**The lattice parameter a of Nb2AlC (P6_3/mmc) as a function of pressure**

At what pressure would the lattice parameter a of Nb2AlC (P6_3/mmc) reach 3.0664 Å, within 0.0020 Å? Calculations with PBEsol in GPAW 26.7.0 were used to find out. Only a fixed set of settings was available for the simulations: 0, 2, 4 and 6 GPa.

The initial run was made at 0 GPa and gave 3.0873 Å.

The value so far was too high. Since pressure usually shortens the lattice parameters, the next run used 2 GPa, which gave 3.0764 Å.

A straight line through the last two runs reached the target at about 3.8 GPa. The nearest available setting was 4 GPa, which gave 3.0660 Å.

With that, the target of 3.0664 Å was met, and the search stopped.